**Finding a crystal with a target minimum direct gap among crystals of 5 elements**

Which of 10 crystals of 5 elements has a minimum direct gap of 0.627 eV, within 0.100 eV? To answer this, we run PBEsol calculations in VASP, one candidate at a time. Earlier calculations supply the formation energy for all candidates, and I list them here.

```
candidate            formation energy (eV/atom)
Mg3Ti2ZnSi2O12 (P1)                     -2.7865
BaSr2TiMoO8 (R3m)                       -2.8562
YAl2Ga2InAs6 (Cm)                       -0.3673
AlGaIn3As3P2 (Cm)                       -0.2697
SrTiSnPbO6 (P4/mmm)                     -2.3537
HfSi2GeSn2N8 (Cm)                       -0.4871
Ag2SiSnCO7 (P2_1/m)                     -1.4693
Li4Zn2SiGeO8 (Pm)                       -2.1556
MgCuAgSiSe4 (I-4)                       -0.4952
Y3ScSi6N8O6 (Cm)                        -2.1874
```

The choice follows a trend from earlier results. In crystals of 5 elements, the minimum direct gap is mostly smaller when the formation energy is higher.

The search opens with SrTiSnPbO6, which gives 2.347 eV. To bring the result down, we look for a crystal with a higher formation energy. MgCuAgSiSe4, at -0.4952 eV/atom, gives 0.666 eV. The result falls within the tolerance, so this is the crystal the search is after.